This part of the data set asks at which biaxial strain in the (001) plane the volume per atom of InSb (zinc blende) reaches 33.250 Å³, within 0.070 Å³. The answer comes from calculations with LDA in CP2K. Within this data set, results can only be looked up at -1.5, 0, +1.5 and +3 %.

The first setting tried is +3 %, and the result is 34.607 Å³. At this point the value is too high. The search continues on the side given by the fact that stretching a crystal usually gives it more volume, which leads to +1.5 % and a result of 34.187 Å³. The last two runs define a straight line that meets the target at about -1.8 %. The nearest setting available is -1.5 %, where the calculation gives 33.278 Å³. That lies close enough to the target of 33.250 Å³, so no further runs are needed.